The task is to set the strain along [001] under uniaxial stress so that the volume per atom of MnCoNi6 (P4/mmm) is 11.14 Å³, give or take 0.01 Å³. We use MEAM calculations in LAMMPS. The runs are limited to -3, -1.5, 0, +1.5 and +3 %.

We begin with a run at −1.5 %. It gives 11.10 Å³. The value so far is too low. We know that stretching a crystal usually gives it more volume. So the next run used +1.5 %. It gave 11.18 Å³. From the last two runs, a straight line puts the target near 0.0 %. We use 0 %, which is nearest. This gives 11.14 Å³. This is within the tolerance of the target, so the search ends.